I search for the pressure at which the minimum optical phonon frequency of ScInAsCl (R3m) comes to 46 cm⁻¹, accepting a deviation of 1 cm⁻¹. Each run is an r2SCAN+rVV10 calculation in VASP 6.6.1. The settings available to me are 0, 2, 4 and 8 GPa, and nothing in between.

I start at 8 GPa, which gives 35 cm⁻¹. Starting from the extreme setting gave a value that is too low, so I move inward to 2 GPa. The result is 43 cm⁻¹.

A straight line through the last two runs reaches the target at about −0.2 GPa. The nearest available setting is 0 GPa, which gives 46 cm⁻¹. This satisfies the tolerance, so no further run is needed.